**Which strain along [001] under uniaxial stress gives Mg4Si2GeSnN8 (P1) the wanted band gap**

This exercise finds the strain along [001] under uniaxial stress giving Mg4Si2GeSnN8 (P1) a band gap of 3.988 eV, within 0.008 eV. All runs are HSE06+D3(BJ) calculations in the unnamed plane-wave code. The crystal structures were relaxed with PBEsol before these calculations. The calculations can be set up for the following settings and no others: -2, -1, 0, +1 and +2 %.

We start at 0 % and obtain 4.063 eV. The result exceeds the target. A second run at −1 % is needed to see the trend, and it yields 4.101 eV.

Fitting a straight line to the last two results puts the target near +2.0 %. The run at +2 %, the nearest setting, gives 3.985 eV. The deviation from the target of 3.988 eV is within the tolerance, so no further runs are needed.